The question here is at which biaxial strain in the (110) plane the in-plane stress of SrVO3 (cubic perovskite) reaches 8.5 GPa, within 1.0 GPa. Calculations with PBEsol in VASP 6.6.1 are used to answer it. Only the settings -2.4, -1.2, +1.2 and +2.4 % can be used for the calculations.

A first run at -1.2 % gives -5.1 GPa.

With the result too low, the choice of the next setting follows from the fact that more stretching needs more tensile stress. Running +2.4 % gives 8.7 GPa. With this result inside the tolerance, the search for 8.5 GPa is complete after two runs.